**A target work function among films that contain oxygen**

Goal: a work function of 1.389 eV (tolerance 0.200 eV) among 11 films that contain oxygen. Method: revPBE in SIESTA 5.4.2, one candidate per run.

From earlier calculations I already have the mean nearest-neighbour distance for every candidate, as shown in the following table.

| candidate | crystal structure | film | mean nearest-neighbour distance (Å) |
|---|---|---|---|
| Cu2AuO6(001) | – | 7 Å, Cu at the surface | 2.028 |
| LaCuSbO(100) | P4/nmm | 8.2 Å | 2.441 |
| AuO2(001) | – | 7 Å, Au at the surface | 2.123 |
| Sr2VO4(001) | I4/mmm | 19.2 Å | 2.140 |
| Ba2IrO4(001) | – | 13 Å, Ba at the surface | 2.248 |
| Ag2AuO6(001) | – | 7 Å, Ag at the surface | 2.107 |
| BaSrIrO4(001) | – | 13 Å, Sr at the surface | 2.228 |
| Ti3Sn3S2O10(010) | – | 10 Å, S at the surface | 2.056 |
| TcO2(010) | P2_1/c | 4.8 Å | 1.901 |
| BaIrPbO4(001) | – | 13 Å, Pb at the surface | 2.224 |
| Ti3Sn3Se2O10(010) | – | 10 Å, Se at the surface | 2.072 |

Among films that contain oxygen, earlier results indicate that a larger mean nearest-neighbour distance usually comes with a smaller work function. This tells me which candidate to try. My first calculation was for TcO2(010). It gave 5.212 eV. The result is above the target. Next came Sr2VO4(001), with a larger mean nearest-neighbour distance of 2.140 Å, which gave 1.286 eV. This is the crystal the search was meant to find, and no further candidates need checking.